Using PBE+rVV10L in VASP 6.6.1, we look for a crystal with a bulk modulus of 47 GPa, within 7 GPa, among 8 crystals of two elements. The candidates are calculated one by one.

Earlier calculations give the volume per atom of each candidate, listed in the table below.

| candidate | structure | volume per atom (Å³) |
|---|---|---|
| GaAs | zinc blende | 23.43 |
| SnP | rock salt | 21.56 |
| AlN | rock salt | 8.39 |
| GaN | zinc blende | 11.66 |
| TaCu | P4/mmm | 15.00 |
| MgCl2 | CdI2 type | 23.02 |
| GaP | zinc blende | 20.61 |
| MgI2 | CdI2 type | 35.00 |

To choose the next candidate, we use a trend seen in earlier results for crystals of two elements: those with a larger volume per atom mostly have a lower bulk modulus.

The first candidate is GaN, and its bulk modulus comes out as 176 GPa. Since we are above the target, we move to a larger volume per atom and try GaAs, with a volume per atom of 23.43 Å³. This gives 64 GPa. That is too high, so the next candidate should have a larger volume per atom: MgI2, with 35.00 Å³. It gives 14 GPa. This is where the search stops without a match. Going by the results so far and the rule we used to pick candidates, the crystal we want should have a volume per atom between 23.43 Å³ and 35.00 Å³. None of the untried candidates falls in that window. The closest we got was GaAs, with 64 GPa.